I am looking for the share of Sn replaced by Si at which the volume per atom of Ca3SnO (Pm-3m) comes to 21.61 Å³ (within 0.07 Å³), using MACE-MPA-0 in MACE. My runs are restricted to 0, 25, 50, 75 and 100 %.

My first calculation was at 25 %. The result is 22.76 Å³. The value is too high so far. With only one point the direction is unknown, so next I calculated at 0 % and got 23.09 Å³.

The last step went the wrong way. The next run, at 75 % on the opposite side, gives 22.05 Å³. I kept going in the same direction, to 100 %, since the last step was not large enough. This gave 21.66 Å³. That is close enough to the target of 21.61 Å³, and the search ends here.